# SiO2 (rutile): setting the density by biaxial strain in the (001) plane

This section looks for the biaxial strain in the (001) plane that brings the density of SiO2 (rutile) to 4.008 g/cm³ within 0.010 g/cm³. Each run is an RPBE calculation in ABINIT. The available settings are -1.5, 0, +1.5 and +3 %. Nothing in between can be computed.

At 0 %, our first calculation gives 4.101 g/cm³.

The result so far is too high. Since stretching a crystal usually lowers its density, the next run uses +1.5 %, which gives 4.009 g/cm³. That falls within the tolerance, so the search is finished.